Finding a wanted maximum zone-centre phonon frequency without LO shift among crystals of two elements

Among 14 crystals of two elements, I wanted to find one with a maximum zone-centre phonon frequency without LO shift of 372.2 cm⁻¹, allowing 10.0 cm⁻¹. Rather than calculating all of them, I computed the maximum zone-centre phonon frequency without LO shift with PET-OMat-S in UPET 0.3.1 for one candidate after another.

From earlier calculations, the mean nearest-neighbour distance of each candidate is already known. I list these values in the following table.

```
candidate  structure  mean nearest-neighbour distance (Å)
PdRu4          P-3m1                                2.652
CoNi5           C2/m                                2.471
Rb2Bi3          Fmmm                                3.425
Co5Ir3          Cmm2                                2.498
BiAs             R3m                                2.852
CoCu            P2/m                                2.450
YbO        rock salt                                2.352
Hf2V           P-3m1                                2.822
Ta2N       CdI2 type                                2.190
NiPd           P-3m1                                2.531
NiTe       NiAs type                                2.657
Al2Co          P-3m1                                2.459
PbBi3             Cm                                3.119
CoNi4           C2/m                                2.469
```

Earlier results for crystals of two elements show that those with a larger mean nearest-neighbour distance mostly have a lower maximum zone-centre phonon frequency without LO shift. I use this to guide the choice of the next candidate.

I began with BiAs, for which the maximum zone-centre phonon frequency without LO shift comes out as 136.9 cm⁻¹.

Since the value falls short of the target, the next candidate should have a smaller mean nearest-neighbour distance. I chose Ta2N (2.190 Å) and obtained 547.1 cm⁻¹.

A straight line through the last two results puts the target at a mean nearest-neighbour distance of about 2.472 Å. Of the remaining candidates, CoNi5 comes nearest, at 2.471 Å, and it gives 296.1 cm⁻¹.

The straight line through the previous two points meets the target at a mean nearest-neighbour distance near 2.386 Å. I chose YbO, at 2.352 Å, as the nearest remaining candidate and found 370.6 cm⁻¹.

That matches the target of 372.2 cm⁻¹, and the search among the crystals is complete.